We search among 10 crystals of space group Pm-3m for one with a shear modulus of 46 GPa. A difference of 4 GPa is allowed. Each candidate is calculated in turn with r2SCAN in VASP 6.6.1.

The mean nearest-neighbour distance of every candidate is known from earlier calculations. Here they are.

```
candidate	mean nearest-neighbour distance (Å)
YB6	1.8232
As	2.7063
Hf3InN4	2.2844
CaB6	1.8676
CaSn3Se4	3.0039
ScMn3S4	2.6006
BaB6	1.9533
SrB6	1.9017
CdSn3S4	2.8562
Sc3InC	2.4636
```

We choose the next candidate with a rule from earlier results. For crystals of space group Pm-3m, the shear modulus is mostly lower when the mean nearest-neighbour distance is larger.

The first candidate is BaB6. Its shear modulus comes out as 139 GPa. This is too high. So we pick a crystal with a larger mean nearest-neighbour distance: CaSn3Se4, with 3.0039 Å. It gives 30 GPa. The straight line through the last two results reaches the target at a mean nearest-neighbour distance of about 2.8497 Å, and CdSn3S4 (2.8562 Å) is closest among those left. It gives 32 GPa. The result is too low. A crystal with a smaller mean nearest-neighbour distance should help. We choose As, at 2.7063 Å, and get 47 GPa. It is within the tolerance, so the search ends with this crystal.